The aim was to find the pressure at which the mean nearest-neighbour distance of BaSrNb2O6 (P4/mmm) came to 2.1474 Å, within 0.0030 Å. The runs used PBEsol in Quantum ESPRESSO. Only a fixed set of settings was available for the simulations: 0, 5, 10 and 20 GPa.

The search began at 0 GPa, which gave 2.1805 Å. With the current value too high, the search drew on a basic fact: pressure usually brings the atoms closer together. Following it, the next run was made at 10 GPa and gave 2.1463 Å.

This matched 2.1474 Å closely enough, and the search was complete. The runs, interpolated, placed exactly 2.1474 Å near 9.68 GPa.